Here, 14 crystals that contain gallium are candidates, and the task is to find one whose minimum direct gap is 5.9 eV, within 0.2 eV. Minimum direct gap is calculated for each in turn with G0W0@PBE in VASP 6.6.1. Before these calculations, all structures were relaxed with PBE.

Known values of mean atomic mass for all candidates are as follows.

| candidate | mean atomic mass (u) |
|---|---|
| Ga2InN3 (Imm2) | 49.4 |
| ScGaSi2O7 (C2) | 25.7 |
| AlGaO3 (R32) | 28.9 |
| AlGa2InO6 (P-3m1) | 37.7 |
| GaAl3N4 (P3m1) | 25.8 |
| AlGa3As2P2 (Pmm2) | 56.0 |
| BaLaGaO4 (I4mm) | 58.6 |
| AlGaBAs3 (P3m1) | 55.4 |
| YGa3N4 (Pm) | 44.3 |
| AlGaIn2O6 (P-6m2) | 42.2 |
| GaIn2BN4 (Cm) | 45.8 |
| Al3GaO6 (R-3) | 24.7 |
| Sc2GaInN4 (Cmmm) | 41.3 |
| ScGaIn2N4 (P3m1) | 50.0 |

For crystals that contain gallium, earlier results indicate that the minimum direct gap is mostly smaller where the mean atomic mass is higher, which informs the choice of candidate.

AlGaBAs3 is the first candidate. Its minimum direct gap is 0.7 eV. AlGaO3 follows, as its mean atomic mass of 28.9 u is lower and the last result was too low. The result is 6.0 eV. The search is complete, since this crystal's result is within the tolerance.